We search 11 crystals of space group P3m1 for one whose basal-plane phonon-limited electron mobility at 300 K equals 429.45 cm²/(V s) within 10.00 cm²/(V s). Each candidate in turn gets a calculation with r2SCAN in VASP. Mobilities combine HSE06 bands (VASP) with GGA electron–phonon couplings (Quantum ESPRESSO). The table below lists the effective electron mass of every candidate, taken from earlier calculations.

| candidate | electron mass (mₑ) |
|---|---|
| AlGeP | 0.352 |
| MgSnPbS3 | 0.309 |
| Zn2BeSeS2 | 0.211 |
| InSiCN | 0.233 |
| GaB2SbP2 | 0.332 |
| Al2BAsP2 | 0.197 |
| ZnBeTe2 | 0.357 |
| Al2InAsP2 | 0.344 |
| YAgS2 | 0.931 |
| Al2BP3 | 0.352 |
| AlGa2P3 | 0.378 |

Earlier results for crystals of space group P3m1 show that those with a larger effective electron mass mostly have a lower basal-plane phonon-limited electron mobility at 300 K, and this guides the choice of the next candidate.

For Al2InAsP2, the first candidate, the calculated basal-plane phonon-limited electron mobility at 300 K is 327.06 cm²/(V s).

This is too low, so the next candidate has a smaller effective electron mass: Zn2BeSeS2, with 0.211 mₑ. It gives 428.32 cm²/(V s).

This crystal is therefore the one the search looks for.